This entry records a search for the pressure at which HfPtTe2Se2 (P2/m) attains a volume per atom of 25.033 Å³ to within 0.100 Å³, using r2SCAN+D3(BJ) in the unnamed plane-wave code. For this question the available runs cover 0, 1, 2 and 4 GPa only.

The first run, at 0 GPa, gives 26.740 Å³.

The value so far is too high, and since pressure lowers the volume per atom, the next setting to try is 2 GPa, which gives 25.081 Å³.

The result lies within the allowed deviation from the target, so the search ends after two runs.